The aim is to find the biaxial strain in the (001) plane that gives BeSO4 (I-4) a band gap of 9.06 eV, to within 0.01 eV. Runs with HSE06@PBE in GPAW 26.7.0 settle the question. Before these calculations, all structures had been relaxed with PBEsol. Runs are available only at the following settings: -2.4, -1.2, 0, +1.2 and +2.4 %.

The search starts at 0 %, which gives 9.02 eV.

That is too low. One run does not show which way to go, so a second run follows at −2.4 %. It gives 9.10 eV.

Drawing a straight line through the last two results puts the target near −1.2 %. The closest setting on offer is −1.2 %, and it gives 9.06 eV.

This result is close enough to the target of 9.06 eV, and the search stops after three runs.